Selecting crystals that contain yttrium by band gap

The search looks among 8 crystals that contain yttrium for one with a band gap of 1.900 eV ± 0.200 eV. Candidates are calculated one by one with PBEsol in VASP 6.6.1.

The candidates and their volumes per atom, as obtained in earlier calculations, are as follows.

```json
[
  {"candidate": "Y2PBr3 (P4/mmm)", "volume per atom (Å³)": 28.78},
  {"candidate": "YAl2InN4 (C2/m)", "volume per atom (Å³)": 10.84},
  {"candidate": "YAlSe3 (Imma)", "volume per atom (Å³)": 22.94},
  {"candidate": "YAlO3 (Imma)", "volume per atom (Å³)": 10.07},
  {"candidate": "YAl4Ga3N8 (Cm)", "volume per atom (Å³)": 11.63},
  {"candidate": "Y2Sc3InN6 (Cm)", "volume per atom (Å³)": 12.51},
  {"candidate": "Y2Si2O7 (C2/m)", "volume per atom (Å³)": 12.96},
  {"candidate": "YHg2 (P6/mmm)", "volume per atom (Å³)": 23.10}
]
```

The search draws on a trend seen earlier for crystals that contain yttrium: a larger volume per atom mostly comes with a smaller band gap.

The search begins with YAlO3, which gives 4.341 eV. To bring the value down, YAlSe3 is chosen for its larger volume per atom of 22.94 Å³. It yields 0.582 eV. Since the value is below the target, the next candidate has a smaller volume per atom: Y2Sc3InN6 at 12.51 Å³, giving 0.609 eV. Too low. Next is YAl2InN4, whose volume per atom is smaller at 10.84 Å³. Result: 1.887 eV. This value matches the target of 1.900 eV within the tolerance, so the search ends with this crystal.